Among 13 crystals that contain oxygen, I searched for a Young's modulus of 280.35 GPa within 6.00 GPa, running PBEsol in the unnamed code for one candidate at a time.

The volume per atom of each candidate is known from earlier calculations:

| candidate | structure | volume per atom (Å³) |
|---|---|---|
| HfSnO4 | P-42_1m | 12.365 |
| Sr2SiO4 | I4/mmm | 11.862 |
| SrPtTeO6 | P312 | 14.144 |
| Ti2SiGeO8 | Immm | 9.498 |
| HfO2 | I4_1/amd | 13.923 |
| Lu3YO6 | R3 | 13.625 |
| Sr3Al2O6 | I4/mmm | 12.752 |
| LiAl10CuO16 | P2/m | 9.071 |
| NaCoO2 | R-3m | 9.261 |
| Y3InO6 | Pc | 13.438 |
| Ba3TiSn2O9 | P-3m1 | 13.488 |
| Ca3NbO4 | Pm-3m | 12.377 |
| ZrO2 | P4_2/mnm | 12.710 |

Previous results for crystals that contain oxygen say that a larger volume per atom mostly means a lower Young's modulus, at least within this group. The search relies on that.

1. First candidate: SrPtTeO6, with a Young's modulus of 120.18 GPa.
2. Too low. Moving to a smaller volume per atom, I ran NaCoO2 (volume per atom 9.261 Å³) and got 231.67 GPa.
3. Too low, so next a crystal with a smaller volume per atom: LiAl10CuO16 (9.071 Å³), which gives 276.83 GPa.

This crystal meets the target within the tolerance. Total: three runs.